The aim is to find which of 11 crystals of two elements has a band gap of 5.28 eV within 0.20 eV. Calculations with GLLB-SC in GPAW treat the candidates one after the other. Before computing these values, we optimize the structures with HSE06.

The table below lists the mean atomic mass, which we know in advance for all candidates.

```
candidate,mean atomic mass (u)
GeC (zinc blende),42.32
Ta2O5 (C2/c),63.13
Si3N4 (P31c),20.04
TiO2 (Fd-3m),26.62
WO3 (ReO3 type),57.96
ZnTe (P6_3mc),96.49
Au2S (Pn-3m),142.00
YN (rock salt),51.46
BaO (NiAs type),76.66
SiO2 (P6_3/mmc),20.03
SnO2 (I-42d),50.24
```

The choice of candidates follows a trend seen in earlier results for crystals of two elements. In these, a higher mean atomic mass usually comes with a smaller band gap. The search begins with ZnTe, which yields 1.87 eV. This is too low, so we turn to a crystal with a lower mean atomic mass: SnO2, with a mean atomic mass of 50.24 u, gives 5.25 eV. With this result inside the tolerance, the search identifies this crystal and concludes after two runs.